There are 10 crystals that contain copper to choose from. We look for one with a maximum zone-centre phonon frequency without LO shift of 421.4 cm⁻¹, within 20.0 cm⁻¹. The maximum zone-centre phonon frequency without LO shift is calculated with PET-OMat-S in UPET, one candidate at a time.

The table below lists the mean nearest-neighbour distance of each candidate from earlier calculations.

```
candidate   structure  mean nearest-neighbour distance (Å)
TiCuAgW          P4mm                               2.6881
Ga6CoCu         P-6m2                               2.5417
Sm2CuS4        I4/mmm                               2.5148
Ca2MnCuO6      P4/mmm                               2.0590
GaCuW2O8           P2                               1.9235
TiTaCu2        P4/mmm                               2.6431
CoNi2Cu         F-43m                               2.4344
Cu5AuSn2         Amm2                               2.6569
CoCu2PbSe4      I-42m                               2.4187
GdGa2Cu          Cmmm                               2.6060
```

Among crystals that contain copper, a larger mean nearest-neighbour distance mostly goes with a lower maximum zone-centre phonon frequency without LO shift. This is known from earlier results. It guides the choice of candidates. The first calculation is for Ga6CoCu. It gives 195.0 cm⁻¹. The result is below the target. The next candidate should have a smaller mean nearest-neighbour distance. We take CoCu2PbSe4, whose mean nearest-neighbour distance is 2.4187 Å. It gives 245.7 cm⁻¹. A straight line through the last two results puts the target at a mean nearest-neighbour distance of about 1.9924 Å. Of the remaining candidates, Ca2MnCuO6 comes nearest, with 2.0590 Å. It gives 615.4 cm⁻¹. The search ends here without a match. Based on the results so far and the rule that guided the search, the wanted crystal should have a mean nearest-neighbour distance between 2.0590 Å and 2.4187 Å. None of the untried candidates has a mean nearest-neighbour distance in that range. The closest result was that of CoCu2PbSe4, with 245.7 cm⁻¹. The search took three runs in total.